The task is to find the biaxial strain in the (0001) plane that gives Bi6TeSe5 (P3m1) a volume per atom of 30.13 Å³, to within 0.03 Å³. The runs use PET-OMat-S+D3(BJ) in UPET 0.3.1. Calculations are available only at the following settings: -1, 0, +1 and +2 %.

The search begins at 0 %, with a result of 29.96 Å³. The value so far is too low. Since stretching a crystal usually gives it more volume, the next run moves to +2 %, which gives 30.30 Å³. The linear estimate from the last two runs is about +1.0 %. We take +1 %, the nearest setting available, and obtain 30.13 Å³. The result is close enough to the target of 30.13 Å³, and the search stops here.